This search determines the share of Nb replaced by Ta that gives NbN (NiAs type) a density of 12.566 g/cm³ within 0.400 g/cm³. Each run is an r2SCAN+D3(BJ)+SOC calculation in the unnamed code. No runs can be made at settings other than 0, 12.5, 62.5, 87.5 and 100 %.

The initial run is at 87.5 %. It gives 14.554 g/cm³.

The result lies above the target. With only one run the trend is unknown, so 100 % is tried next and gives 15.436 g/cm³.

The linear estimate from the last two runs is about 59 %. The closest setting that can be run is 62.5 %, and it gives 12.798 g/cm³.

This is within the tolerance, and the search ends here.